# The share of Cd replaced by Ba that gives CdF2 (fluorite) a chosen volume per atom

The target is a volume per atom of 18.491 Å³ for CdF2 (fluorite), within 0.300 Å³. The setting to vary is share of Cd replaced by Ba. Each run uses LDA in Quantum ESPRESSO 7.5. The settings at which a calculation may be performed are restricted to 0, 25, 50, 75 and 100 %.

The first result is 16.972 Å³. It comes from the run at 75 %. The result falls short of the target. A second run is needed to find the direction. At 100 % the value is 18.681 Å³. This result is within the tolerance. In total the search used two runs.